Finding a crystal with a given minimum direct gap among crystals of space group P-6m2 that contain oxygen

Using VASP with r2SCAN0, we calculate the minimum direct gap of 10 crystals of space group P-6m2 that contain oxygen one at a time, until one reaches 6.373 eV within 0.100 eV. Geometries were relaxed with PBEsol before the runs reported here.

Known values of mean atomic mass for all candidates:

```
candidate,mean atomic mass (u)
Sc2GaInO6,37.04
Y2GaInO6,45.83
K6CuAuO2,52.71
Sc2AlGaO6,28.26
Al2GaInO6,33.45
Rb6CuAuO2,80.53
Cs6CuAuO2,109.00
YSc2AlO6,30.18
Sc2AlBiO6,42.19
Sc2AlInO6,32.77
```

Earlier results for crystals of space group P-6m2 that contain oxygen show that those with a higher mean atomic mass mostly have a smaller minimum direct gap. This guides the choice of candidates. A first run on Sc2AlBiO6 yields 4.122 eV. Since the result falls short, the next pick has a lower mean atomic mass: Sc2AlGaO6 at 28.26 u, yielding 6.349 eV. This crystal is the one sought, so the search ends after two runs.